A target mean nearest-neighbour distance among crystals of three elements

Here's a search through 10 crystals of three elements for a mean nearest-neighbour distance of 1.550 Å (tolerance 0.030 Å). Each mean nearest-neighbour distance is a PBEsol calculation in the unnamed code, done one candidate at a time. For each candidate, the mean atomic mass is already available:

\begin{tabular}{lr}
\hline
candidate & mean atomic mass (u) \\
\hline
V3RuO8 (Cmmm) & 31.82 \\
Al2In3N5 (I-4m2) & 46.85 \\
Ta2WSi3 (Cmcm) & 105.00 \\
Li9BiSb2 (Immm) & 42.91 \\
Ge2CO6 (C222) & 28.14 \\
B2SbAs (Pmm2) & 54.58 \\
TaIr2Mo5 (P-4m2) & 130.64 \\
Ga2BiN3 (Imm2) & 65.07 \\
GaInO3 (R32) & 46.51 \\
TaNb3Se8 (Cmmm) & 90.95 \\
\hline
\end{tabular}

What helps here is that, in earlier results for crystals of three elements, a higher mean atomic mass has mostly come with a larger mean nearest-neighbour distance. So the mean atomic mass can guide which one to check.

1. The first candidate is Ga2BiN3, and its mean nearest-neighbour distance comes out at 2.006 Å.
2. Too high. Moving to a lower mean atomic mass, the next candidate is Ge2CO6 (28.14 u), which gives 1.541 Å.

This one meets the target of 1.550 Å, so the search ends here after two runs.